The biaxial strain in the (0001) plane at which Ga3InSe4 (P3m1) reaches a chosen volume per atom

At which biaxial strain in the (0001) plane does the volume per atom of Ga3InSe4 (P3m1) reach 25.175 Å³, within 0.030 Å³? Calculations with PBE+D3(BJ) in VASP 6.6.1 answer this. Runs are possible at -1.5, -1, -0.5 and 0 % and at no other setting.

A first run is made at -1.5 %, and it gives 25.008 Å³. The value so far is too low. Since stretching a crystal usually gives it more volume, the next setting to try is -0.5 %, which gives 25.364 Å³. A linear estimate based on the last two runs gives about -1.03 %. Running at the nearest setting, -1 %, yields 25.186 Å³. No more runs are needed, since this result is within the tolerance of the target.